## The density of GaPbTe (R-3m) as a function of biaxial strain in the (0001) plane

We determine the biaxial strain in the (0001) plane at which the density of GaPbTe (R-3m) reaches 7.090 g/cm³, within 0.007 g/cm³, using rev-vdW-DF2 calculations in VASP 6.6.1. Calculations are available only at -1.5, -1, -0.5 and 0 %.

At 0 %, the first calculation yields 6.944 g/cm³.

It is known that stretching a crystal usually lowers its density. As the result was too low, the search moved to −1 % and obtained 7.044 g/cm³.

The linear estimate from the last two runs places the target near −1.46 %. We run at −1.5 %, the closest available setting, and obtain 7.087 g/cm³.

This value falls within the tolerance, and no further runs are needed.